## Finding the biaxial strain in its plane that gives WMoS4 (single layer) the wanted maximum zone-centre phonon frequency without LO shift

The question for WMoS4 (single layer) is which biaxial strain in its plane puts its maximum zone-centre phonon frequency without LO shift at 458 cm⁻¹, allowing 1 cm⁻¹ either way. We find out with LDA calculations in VASP. The settings available for the runs were 0, +0.75, +1.5 and +2.25 %, and no others.

We start at 0 %, which gives 465 cm⁻¹. Our first run used the outermost setting there is, and the value it gave is too high. That leaves just one side to explore, so we move on to +0.75 %, which yields 461 cm⁻¹. Going by a straight line through the last two runs, the target lies at about +1.31 %. So the next run is at +1.5 %, the nearest possible setting, which gives 458 cm⁻¹. With this result inside the tolerance, we can stop the search.